Using CP2K 2026.2 with PBE, I determine which of 11 antimony-doped crystals has a maximum gap near the Fermi level of 1.084 eV, to within 0.030 eV, by calculating one candidate after another. Known values of the change in volume per atom, from earlier calculations, for each candidate:

| candidate | crystal structure | defect | change in volume (%) |
|---|---|---|---|
| HgCdSe2 | P-4m2 | Sb-doped, +0.5% biaxial strain in the (001) plane, cell of 32 atoms | 1.26 |
| Si3Ge3N8 | Pm | Sb-doped, cell of 28 atoms | 3.85 |
| Pb6Te5Se | C2/m | Sb-doped, cell of 24 atoms | -0.83 |
| Si2Ge3 | Cm | Sb-doped, cell of 30 atoms | 2.58 |
| Ba2MgWO6 | Fm-3m | Sb-doped, cell of 40 atoms | 3.85 |
| Ge3TeSeS | Cm | Sb-doped, cell of 24 atoms | 0.43 |
| Al5GaAs6 | Pmm2 | Sb-doped, cell of 24 atoms | 2.14 |
| CdTe | Imm2 | Sb-doped, +1% biaxial strain in the (110) plane, cell of 32 atoms | 0.06 |
| Al5GaAs3P3 | Cm | Sb-doped, cell of 24 atoms | 2.02 |
| Si | diamond | Sb-doped, cell of 32 atoms | 1.52 |
| SiGeO4 | Cmmm | Sb-doped, +1% biaxial strain in the (001) plane, cell of 24 atoms | 5.16 |

Earlier results for antimony-doped crystals show that those with a larger change in volume per atom mostly have a larger maximum gap near the Fermi level. I use this to guide the choice of the next candidate.

I start with Sb-doped Ba2MgWO6. Its maximum gap near the Fermi level comes out as 1.251 eV.

The value is above the target. I move to Sb-doped Al5GaAs6, whose change in volume per atom is smaller (2.14 %), and obtain 1.098 eV.

With this crystal the target is met, and I end the search after two runs.